This search varies the pressure for Mg3PbS4 (R3m). The target lattice parameter a is 3.997 Å, within 0.008 Å. Each run is a calculation with PBEsol in VASP 6.6.1. The choice of setting is limited to 0, 1.5, 3, 4.5 and 6 GPa.

The search starts at 6 GPa. The result is 3.894 Å. The value so far is too low. Since pressure usually shortens the lattice parameters, the next setting is 3 GPa. It gives 3.964 Å.

A straight line through the last two runs reaches the target at about 1.6 GPa. The nearest available setting is 1.5 GPa. It gives 4.003 Å. This matches 3.997 Å within the tolerance. The search stops after three runs.